Shear strain between [010] and [100] needed for ZrHf3O8 (Amm2) to reach a target minimum direct gap

The objective was a minimum direct gap of 4.21 eV (tolerance 0.02 eV) for ZrHf3O8 (Amm2), adjusted through the shear strain between [010] and [100]. Runs were done in CP2K 2026.2 with PBE. The calculations could be set up at 0, +1.8, +3.6 and +5.4 % and at no other settings.

The first run, at 0 %, gave 4.55 eV. The search started from an end setting, where the value was found to be too high. This left settings on one side only. +3.6 % followed and yielded 4.36 eV.

A straight-line estimate through the last two results gave roughly +6.4 %. Rounded to the nearest available setting, +5.4 %, this yielded 4.21 eV. That value lay within the tolerance, and the search was closed.